## AlAs (zinc blende): solving for the biaxial strain in the (111) plane that yields a given density

The question here is at which biaxial strain in the (111) plane the density of AlAs (zinc blende) reaches 3.58 g/cm³, within 0.01 g/cm³. We answer it with PBEsol calculations in VASP. Only the following settings are available for runs: -1, 0, +1 and +2 %.

Our first setting is 0 %, which gives 3.69 g/cm³.

So far the value is too high, and stretching a crystal usually lowers its density. That points to +2 % as the next setting, and it gives 3.58 g/cm³.

This is within the tolerance of the target, so the search stops here.